The target here is a minimum direct gap of 2.22 eV for BaTiO3 (P4mm), accepted within 0.02 eV. Runs at different values of the biaxial strain in the (100) plane are calculated with LDA in SIESTA until one meets it. The set of settings for which runs can be carried out is fixed to -1.5, 0, +1.5 and +3 %.

The starting point is +1.5 %, and the result there is 2.13 eV.

This is below the target, and a single run does not show which way to move, so a second run is made at +3 %. It gives 2.21 eV.

With this result inside the tolerance, the workflow stops, having used two runs in total.